Which strain along a shortest lattice vector under uniaxial stress yields the wanted band gap in ZrHfSe4 (single layer)

The goal is the strain along a shortest lattice vector under uniaxial stress at which ZrHfSe4 (single layer) has a band gap of 0.211 eV, to within 0.007 eV. Each run uses PBEsol in GPAW 26.7.0. The available settings are -1.5, 0, +1.5 and +3 %. No others can be computed.

Start at +1.5 %. This gives 0.343 eV.

The value is too high, and one point gives no direction. A second run at +3 % gives 0.363 eV.

That step made the result worse. Going the other way, to 0 %, gives 0.323 eV.

The last step went the right way, but not far enough. We go further, to −1.5 %, and get 0.213 eV.

This is within the tolerance. The search ends.